The question here: at what thickness of a film with (001) faces does the band gap of MgO (rock salt) reach 3.744 eV, within 0.020 eV? We answer it with PBEsol calculations in FLEUR. The structures used here had already been relaxed with r2SCAN. Keep in mind that the runs are limited to 4.2, 6.3, 8.4 and 10.5 Å.

The first run, at 6.3 Å, gives 3.631 eV.
This lies below the target. To see which way the value moves, we run at 4.2 Å as well and get 3.486 eV.
The last step went the wrong way, and a run at 8.4 Å, on the other side, gives 3.731 eV.
That meets the target, so we stop after three runs.